This section determines the biaxial strain in the (0001) plane that brings the minimum direct gap of Si3GeO8 (P321) to 4.55 eV, to within 0.01 eV, using PBEsol as implemented in GPAW 26.7.0. Calculations are available only at the settings -2, -1, 0, +1 and +2 %.

Starting at -2 %, the calculation produces 4.60 eV. First run: extreme setting, value too high. Only the settings on one side remain, so -1 % comes next. Result: 4.59 eV.

A straight line through the last two runs reaches the target at about +3.0 %. The nearest available setting is +2 %, which gives 4.49 eV. A linear estimate from the last two results places the target near +0.2 %. The closest setting that can be used is 0 %, and it yields 4.56 eV. This is close enough to the target of 4.55 eV, and the search stops.